### Finding the biaxial strain in the (010) plane at which MgZnO2 (Cm) reaches a target mean nearest-neighbour distance

At which biaxial strain in the (010) plane does the mean nearest-neighbour distance of MgZnO2 (Cm) reach 1.964 Å, within 0.001 Å? This question is answered by calculations with PBEsol in Quantum ESPRESSO 7.5. The setup permits calculations at -1, 0, +1 and +2 %, and no other values can be chosen.

A first calculation is made at 0 %. The result is 1.969 Å. The value obtained so far is too high. Since stretching a crystal usually moves its atoms apart, the next run uses -1 %, which gives 1.964 Å. This result lies within the tolerance of the target, and the search ends here.